It is to be determined at which strain along [100] under uniaxial stress the volume per atom of WMoN2 (Pmm2) is 10.042 Å³, with a tolerance of 0.010 Å³. PBEsol calculations in Quantum ESPRESSO are used for this. Runs are possible at -2, -1, 0, +1 and +2 % and at no other settings.

A first run was made at 0 %, giving 9.987 Å³. It is known that stretching a crystal usually gives it more volume. As the current value is too low, +2 % is chosen for the next run, and a value of 10.099 Å³ is obtained. According to a straight line through the last two points, the target lies at about +1.0 %. A run at the nearest setting, +1 %, yielded 10.045 Å³. This agrees with the target of 10.042 Å³ within the tolerance. The search is therefore completed, after three runs.